Finding the strain along [110] under uniaxial stress that gives VO2 (rutile) the wanted uniaxial stress

Which strain along [110] under uniaxial stress gives VO2 (rutile) a uniaxial stress of 3.5 GPa, within 0.7 GPa? Calculations with r2SCAN in VASP will tell us. Our options for the calculation are -1.5, -0.75, +0.75 and +1.5 %. Any answer has to be one of these.

First we try +1.5 %, which gives 6.8 GPa. Here is the reasoning. The value is too high, and more stretching needs more tensile stress. Following that, we pick -0.75 % and get -3.7 GPa.

Put a straight line through the last two results and it crosses the target around +0.79 %. The closest setting on offer is +0.75 %, which gives 3.5 GPa. Here the result is inside the tolerance, and the search is done after three runs.

Below is every run from the steps above, kept in the order they happened.

```
strain (%)  uniaxial stress (GPa)
1.5                           6.8
-0.75                        -3.7
0.75                          3.5
```